Finding a crystal with a wanted electron affinity among single layers

Using PBE+D3(BJ) in GPAW 26.7.0, we will calculate the electron affinity of 9 single layers one by one until we find one at 4.857 eV, allowing a deviation of 0.070 eV. These calculations start from structures that had already been relaxed with PBEsol. Here is the band gap of every candidate, taken from earlier calculations:

```
candidate   band gap (eV)
BiPS3                 0.7
Na2SnH6O6             4.0
Bi2Sb4Se9             0.6
GaBiS3                1.8
Si3Ge2SnP6            1.5
SnS2                  1.6
Na2SnH6Se6            2.0
SnSe2                 0.8
GaSe                  2.2
```

Among single layers, those with a larger band gap have mostly shown a smaller electron affinity in earlier results. That rule guides the choice here.

Starting with Na2SnH6Se6, the calculation yields 3.274 eV.

That falls short, so the next candidate is BiPS3, with a smaller band gap of 0.7 eV. Its result is 4.833 eV.

That value is close enough to the target of 4.857 eV, and this crystal is the one the search was after. It took two runs.